### Locating the biaxial strain in the (0001) plane that yields a desired density for Mn6Fe3Si2Ge (P-3m1)

Using VASP with PBEsol, we search for the biaxial strain in the (0001) plane that brings the density of Mn6Fe3Si2Ge (P-3m1) to 8.30 g/cm³ within 0.01 g/cm³. Only the settings -2.25, -1.5, -0.75 and 0 % are admissible for the calculations.

The first run, at 0 %, gives 8.04 g/cm³. The value obtained so far is too low. It is known that stretching a crystal usually lowers its density, so the search moves to -1.5 % and obtains 8.21 g/cm³. The last two results, joined by a straight line, meet the target at roughly -2.29 %. At -2.25 %, the nearest setting, the calculation yields 8.30 g/cm³. No further adjustment is required, as this result meets the tolerance.